For In3SbAsP (Cm), which biaxial strain in the (001) plane gives a mean nearest-neighbour distance of 2.6563 Å, within 0.0009 Å? Each run is a PBE calculation in GPAW. The calculations can be done at 0, +0.75, +1.5 and +2.25 % and at no other setting.

The first run is at +2.25 %. It gives 2.6625 Å. Because stretching a crystal usually moves its atoms apart and the current value is too high, the next setting to try is +1.5 %. This yields 2.6564 Å. The tolerance is met. The search stops here.